Locating the strain along [001] under uniaxial stress at which Mg4Si2GeSnN8 (P1) attains a given mean nearest-neighbour distance

This section reports on a search for the strain along [001] under uniaxial stress at which Mg4Si2GeSnN8 (P1) attains a mean nearest-neighbour distance of 1.8897 Å, with a tolerance of 0.0004 Å. All runs use MACE-MPA-0 in MACE. It should be noted that results can be obtained only at -2, -1, 0, +1 and +2 %.

The initial run was made at +1 % and produced 1.8876 Å.

The value obtained so far is too low. Since stretching a crystal usually moves its atoms apart, the next run was made at +2 %, which gives 1.8895 Å.

The run at +2 %, with 1.8895 Å, satisfies the target of 1.8897 Å. In total, two runs were made.